The target is a volume per atom of 11.064 Å³ for TiO2 (I4_1/amd), within 0.020 Å³, and the setting to find is the pressure. The runs used PET-OMAD-S in UPET 0.3.1. The available settings for runs are 0, 2, 4 and 6 GPa, and no others.

The first setting is 0 GPa. The result is 11.295 Å³. The value so far is too high. Since pressure lowers the volume per atom, the next run was 4 GPa, which gave 11.056 Å³. This meets the target of 11.064 Å³ within the tolerance, and the search stops after two runs. An interpolation between the runs places exactly 11.064 Å³ at about 3.87 GPa.